For In2NiAgPd (P3m1), the strain normal to the plane should be -0.477 %, within 0.090 %. Which biaxial strain in the (0001) plane gives this? MACE-MPA-0 calculations in MACE are used to find out. Runs are possible only at -1.5, -0.75, +0.75 and +1.5 %.

The first run is at +1.5 %. It gives -0.836 %. The value so far is too low. We know that a crystal that is stretched in a plane usually gets thinner across it. So the next setting is -0.75 %. It gives 0.495 %. From the last two runs, a straight line puts the target at about +0.89 %. The nearest setting is +0.75 %. There we get -0.440 %. This meets the target -0.477 %. No further runs are needed.